Using PBE+D3(BJ) in the unnamed code, we search for the biaxial strain in the (0001) plane that gives ReMo3S8 (P-6m2) a mean nearest-neighbour distance of 2.3872 Å, within a tolerance of 0.0010 Å. In this set of calculations, runs are possible at -3, -1.5, 0, +1.5 and +3 % and nowhere in between.

Starting at 0 %, we obtain 2.3984 Å. We are too high at the moment. Recall that stretching a crystal usually moves its atoms apart. Following that, we try -1.5 % next, which gives 2.3925 Å. Going by a straight line through the two latest runs, the target sits at about -2.8 %. We run at -3 % and obtain 2.3872 Å. That meets the target, so we stop after three runs.